We look for the biaxial strain in the (001) plane that brings the density of Ba2HfTe4 (I4/mmm) to 6.09 g/cm³, within 0.01 g/cm³, calculating each setting with PBEsol in Quantum ESPRESSO. Only the settings 0, +0.8, +1.6 and +2.4 % are available, so the search is limited to these values.

At 0 %, the first result is 6.16 g/cm³.

Because stretching a crystal usually lowers its density and the current value is too high, the next setting to try is +0.8 %. This yields 6.09 g/cm³.

The value lies within the tolerance of the target, so no further runs are needed.